Among 10 crystals of space group I4/mmm, one with a basal-plane product of resistivity and mean free path of 12.582 ×10⁻¹⁶ Ω m² (tolerance 0.300 ×10⁻¹⁶ Ω m²) is sought. The basal-plane product of resistivity and mean free path is calculated candidate by candidate using r2SCAN in the unnamed code. Earlier calculations give the following Fermi velocity for the candidates:

```
candidate,mean Fermi velocity (×10⁵ m/s)
AgAu2,12.72
AlCuPd2,10.33
Nb2Mo,5.43
In,16.76
Au2Pd,9.81
V2Mo,4.01
Hf2Mo,3.60
Ti2Mo,2.75
InAu2,12.34
AlCuPt2,10.08
```

Among crystals of space group I4/mmm, a higher Fermi velocity has mostly gone with a larger basal-plane product of resistivity and mean free path in earlier results. The search uses this to pick the next candidate.

First, Hf2Mo is calculated: 6.643 ×10⁻¹⁶ Ω m². The result falls short of the target, so a crystal with a higher Fermi velocity is needed. AlCuPd2, with 10.33 ×10⁵ m/s, gives 14.153 ×10⁻¹⁶ Ω m². A linear estimate from the last two results points to a Fermi velocity of roughly 8.92 ×10⁵ m/s. The closest remaining candidate is Au2Pd, at 9.81 ×10⁵ m/s, which gives 12.389 ×10⁻¹⁶ Ω m². The search is complete after three runs, as this is the crystal sought.